Biaxial strain in the (001) plane as a control on the maximum zone-centre phonon frequency without LO shift of Sr2TiO4 (I4/mmm)

I sought the biaxial strain in the (001) plane at which the maximum zone-centre phonon frequency without LO shift of Sr2TiO4 (I4/mmm) comes to 567.8 cm⁻¹ with a tolerance of 0.9 cm⁻¹, running PBEsol calculations in VASP at several settings. The available data are limited to the settings 0, +0.5, +1 and +1.5 %.

The run at 0 %, with which I began, gives 556.7 cm⁻¹.

I began at one end of the range of settings, and the result there was too low. All remaining candidates lie on the opposite side, so the second run uses +0.5 %. It gives 561.3 cm⁻¹.

A straight line through the last two runs reaches the target at about +1.21 %. The nearest available setting is +1 %, and there I obtain 565.7 cm⁻¹.

That step was in the right direction but too short. The next run, further on at +1.5 %, gives 570.1 cm⁻¹.

I have to conclude that none of the available settings is within the tolerance. The results for the neighbours +1 % and +1.5 % bracket the target of 567.8 cm⁻¹. Of these, +1 % comes closest, giving 565.7 cm⁻¹. A straight line through the two results would meet the target at roughly +1.24 %.